**Search among crystals of two elements for a crystal with the wanted mean nearest-neighbour distance**

The goal is a mean nearest-neighbour distance of 1.95 Å, with a tolerance of 0.03 Å. We go through 12 crystals of two elements one at a time and calculate the mean nearest-neighbour distance with optB88-vdW in VASP.

Below, each candidate appears with its known mean atomic mass.

```
candidate   structure  mean atomic mass (u)
GeC            P6_3mc                    42
AlAg        CsCl type                    67
TaSi2          P6_222                    79
MgO          P4_2/mnm                    20
MoO2              R3m                    43
RuTe2            Pa-3                   119
Cu2Rh       CdI2 type                    77
NiS         NiAs type                    45
ZnNi3      Cu3Au type                    60
Ti2Ta            P3m1                    92
MoB2           P6/mmm                    39
AlFe        CsCl type                    41
```

For crystals of two elements, earlier results indicate that the mean atomic mass and the mean nearest-neighbour distance mostly rise together. The search therefore picks candidates by their mean atomic mass. First, we calculate GeC and obtain 2.01 Å. The result lies above the target. We move to a lower mean atomic mass and take MoB2 (39 u), which yields 1.97 Å. This meets the target of 1.95 Å, and the search stops after two runs.